Candidate crystals that contain strontium for a prescribed maximum zone-centre phonon frequency without LO shift

The question is which of 11 crystals that contain strontium has a maximum zone-centre phonon frequency without LO shift of 1147 cm⁻¹, to within 40 cm⁻¹. Candidates are calculated one after the other with r2SCAN in GPAW.

Earlier calculations give the mean nearest-neighbour distance of each candidate. The values are listed below.

```
candidate,structure,mean nearest-neighbour distance (Å)
SrHCl,P6_3/mmc,2.63
SrAl2Si2,P-3m1,2.66
SrZnSi3,I4mm,2.66
SrRh2,cubic Laves,2.89
SrSi2,R-3m,2.72
SrC2,C2/c,1.76
SrGa2,P6/mmm,2.82
SrSi2,P6/mmm,2.70
SrIn2As2,P6_3/mmc,2.80
SrMg,CsCl type,3.64
SrSi2,P4_132,2.69
```

Earlier work on crystals that contain strontium links the mean nearest-neighbour distance to the maximum zone-centre phonon frequency without LO shift inversely. Where the mean nearest-neighbour distance is larger, the maximum zone-centre phonon frequency without LO shift mostly falls. This guides the selection. SrIn2As2 is calculated first. The result is 210 cm⁻¹. The result is below the target. Moving to a smaller mean nearest-neighbour distance leads to SrC2, whose mean nearest-neighbour distance is 1.76 Å. The calculation gives 1915 cm⁻¹. Too high a value calls for a larger mean nearest-neighbour distance. The candidate SrHCl, with 2.63 Å, is calculated next and gives 1026 cm⁻¹. The search ends without a match. The results so far and the rule that guided the search put the mean nearest-neighbour distance of the wanted crystal between 1.76 Å and 2.63 Å. None of the untried candidates falls in that range. The closest result was that of SrHCl, at 1026 cm⁻¹.